Among 12 crystals of space group R-3 that contain oxygen, we looked for one with a minimum direct gap of 3.60 eV, allowing 0.10 eV, and evaluated the candidates one by one with HSE06@PBE in GPAW 26.7.0. The geometries used here come from earlier relaxations with PBE. The table gives the known mean atomic mass of every candidate.

```json
[
  {"candidate": "In2O3", "mean atomic mass (u)": 56},
  {"candidate": "Li2MgSi2O6", "mean atomic mass (u)": 17},
  {"candidate": "ZnCdC2O6", "mean atomic mass (u)": 30},
  {"candidate": "TaPb2BiO6", "mean atomic mass (u)": 90},
  {"candidate": "MoTe3O12", "mean atomic mass (u)": 42},
  {"candidate": "MgSnB2O6", "mean atomic mass (u)": 26},
  {"candidate": "CaSnB2O6", "mean atomic mass (u)": 28},
  {"candidate": "ZnHgC2O6", "mean atomic mass (u)": 39},
  {"candidate": "ZrMoH2O6", "mean atomic mass (u)": 29},
  {"candidate": "KTaO3", "mean atomic mass (u)": 54},
  {"candidate": "MoSnH2O6", "mean atomic mass (u)": 31},
  {"candidate": "Li2HgSi2O6", "mean atomic mass (u)": 33}
]
```

The choice is guided by earlier results for crystals of space group R-3 that contain oxygen, in which a higher mean atomic mass mostly came with a smaller minimum direct gap. The search began with Li2HgSi2O6, with a result of 3.48 eV. This is too low, so we turned to a crystal with a lower mean atomic mass: MoSnH2O6, whose mean atomic mass is 31 u, gives 3.59 eV. The target, 3.60 eV, is thus matched within the tolerance, and the search ends with this crystal after two runs.